Finding the biaxial strain in the (001) plane that gives Li6WSiTe8 (P-42m) a target density

The target is a density of 3.77 g/cm³ for Li6WSiTe8 (P-42m), within 0.01 g/cm³. We calculate with PBE in SIESTA to locate the biaxial strain in the (001) plane that gives it. Runs are available at -1.6, -0.8, 0, +0.8 and +1.6 % and at no other setting.

At 0 %, the first calculation yields 3.68 g/cm³.

It is known that stretching a crystal usually lowers its density. As the present result is too low, the search continues with −0.8 % and finds 3.73 g/cm³.

From the last two runs, a linear estimate puts the target at about −1.44 %. The run at −1.6 %, the nearest available setting, returns 3.77 g/cm³.

That meets the target of 3.77 g/cm³ within the tolerance, and the search stops after three runs.